A wanted maximum zone-centre phonon frequency without LO shift sought among crystals of space group Pmmm

To identify which of 11 crystals of space group Pmmm reaches a maximum zone-centre phonon frequency without LO shift of 939.7 cm⁻¹, within 8.0 cm⁻¹, the candidates are calculated in turn with rigid-ion Morse in LAMMPS.

The volume per atom of each candidate is known from earlier calculations and is listed below.

```
candidate	volume per atom (Å³)
SrCaTiSnO6	12.45
ZrGeO4	11.25
Si3GeO8	8.61
TiSi2SnO8	9.80
Zr3GeO8	12.03
BaSrTiSnO6	13.08
TiSiO4	9.39
SiGe2SnO8	9.78
BaSrZrSnO6	14.17
Ti2SiSnO8	10.32
Si3SnO8	9.22
```

For crystals of space group Pmmm, a larger volume per atom has mostly been found together with a lower maximum zone-centre phonon frequency without LO shift. The next candidate is chosen on this basis.

BaSrZrSnO6 is calculated first and yields 876.6 cm⁻¹.

The result falls short of the target, and a candidate with a smaller volume per atom is therefore chosen, namely BaSrTiSnO6 (13.08 Å³). It yields 751.4 cm⁻¹.

The value obtained for BaSrTiSnO6 does not follow the expected tendency and moves away from the target. The volume per atom alone is thus not decisive, and the search proceeds. As the value is too low, TiSiO4 is calculated next, its volume per atom being smaller at 9.39 Å³. The result is 970.5 cm⁻¹.

The last two results, joined by a straight line, suggest a volume per atom of about 9.91 Å³. Among those left, TiSi2SnO8 (9.80 Å³) is closest, and it gives 974.7 cm⁻¹.

With TiSi2SnO8, the search moves away from the target despite the rule of thumb, indicating that the volume per atom is not all that counts. Further candidates are considered. Since the target has been exceeded, Ti2SiSnO8 is chosen for its larger volume per atom of 10.32 Å³, and it gives 943.1 cm⁻¹.

This crystal matches the target of 939.7 cm⁻¹, and the search is stopped.